Finding the pressure that gives InAlSb2 (P-4m2) a desired minimum direct gap

We want to find the pressure at which InAlSb2 (P-4m2) has a minimum direct gap of 0.83 eV, to within 0.04 eV, using PBEsol calculations in VASP. Calculations are available only at the following settings: 0, 2, 4 and 8 GPa.

Starting at 0 GPa, the result is 0.48 eV. The opening run was placed at the edge of the range of settings. Its result fell short of the target, which leaves only the settings on one side to explore. Moving to 2 GPa gives 0.74 eV. The last step went the right way but not far enough, so we go on to 8 GPa, which gives 1.07 eV. A linear estimate from the last two points puts the target near 3.6 GPa, so we run at 4 GPa, the closest setting, and obtain 0.96 eV. The two neighbouring settings 2 GPa and 4 GPa bracket the target of 0.83 eV, and neither comes within the tolerance. The nearer result belongs to 2 GPa and equals 0.74 eV. Drawing a straight line between the two results suggests that the target would be reached at about 2.8 GPa.